**Band gap of MgHgO2 (R-3m) as a function of strain along [0001] under uniaxial stress**

For MgHgO2 (R-3m), which strain along [0001] under uniaxial stress gives a band gap of 2.50 eV, within 0.02 eV? Each run is a TASK calculation in GPAW. Before these calculations, the structures were relaxed with r2SCAN. Runs can be made only at -1.2, 0, +1.2 and +2.4 %. Settings in between cannot be run.

A first calculation at 0 % yields 2.85 eV.

A second run is needed to find the direction, since the value is too high. At +2.4 % it gives 2.50 eV. The target was 2.50 eV. This result is within the tolerance, so the search ends.